I sought, among 9 crystals of space group Cm, a crystal with a minimum direct gap of 0.367 eV within 0.080 eV. The minimum direct gap was computed with LDA in VASP, one candidate at a time. The geometries come from an earlier relaxation with PBEsol.

For each candidate the mean atomic mass is already known. It is listed in the following table.

\begin{tabular}{lr}
\hline
candidate & mean atomic mass (u) \\
\hline
MgZn3Hg2S6 & 67.83 \\
Al3InN4 & 31.47 \\
MgZn3Hg2Se6 & 91.29 \\
Mg2ZnHgTe4 & 103.12 \\
Ge2SnSe3 & 83.48 \\
MgZn3O4 & 35.56 \\
ScAl3B2N6 & 19.30 \\
LuScTa2O8 & 59.15 \\
MgZn3Hg2Te6 & 115.60 \\
\hline
\end{tabular}

To choose among the candidates, I rely on a trend seen in earlier results for crystals of space group Cm: where the mean atomic mass is higher, the minimum direct gap is mostly smaller. The first candidate is LuScTa2O8, with a minimum direct gap of 3.677 eV. This is too high, so I turned to a crystal with a higher mean atomic mass: MgZn3Hg2Te6, whose mean atomic mass is 115.60 u. It gives 0.313 eV. The search is over: this is the crystal that meets the target of 0.367 eV.